We now use VASP and r2SCAN+rVV10 to find out at what biaxial strain in the (0001) plane the volume per atom of SiGeC (P-3m1) comes to 14.116 Å³, allowing a tolerance of 0.050 Å³. Only the following settings are available for the runs: -3.6, -2.4, -1.2 and 0 %.

Starting at 0 %, we obtain 14.767 Å³. At the moment the value is too high. It helps to recall that stretching a crystal usually gives it more volume. Following this, we choose -2.4 %, and the result is 14.112 Å³. The result is close enough to the target value of 14.116 Å³, so no further runs are needed.